I want to find the pressure at which Ta5NbN6 (Cm) has a volume per atom of 11.108 Å³, to within 0.030 Å³. The runs use r2SCAN in VASP. For reference, the settings that can be run are 0, 5, 10 and 20 GPa. Values in between cannot be computed directly.

The run at 0 GPa comes out at 11.428 Å³. So far the result is too high. It is known that pressure lowers the volume per atom. That points to 10 GPa as the next setting, and it gives 11.097 Å³. That is close enough to the target of 11.108 Å³, and the search stops after two runs. Interpolated between the runs, 11.108 Å³ exactly corresponds to roughly 9.67 GPa.